This search varies the strain along [001] under uniaxial stress for Si2GeO6 (C222) until its band gap comes within 0.01 eV of 6.43 eV. Each run uses HSE06@PBE in GPAW. Structure relaxation precedes these calculations and uses PBEsol. Runs are possible only at 0, +1, +2 and +3 %.

The first try uses 0 % and yields 6.55 eV.
The first run uses the setting at one end of the range and gives a value that is too high. Only settings on one side remain, so +1 % comes next. It gives 6.52 eV.
The last step went the right way but not far enough, so the next run goes on to +3 %. It gives 6.43 eV.
With this result inside the tolerance, the search ends. It takes three runs in all.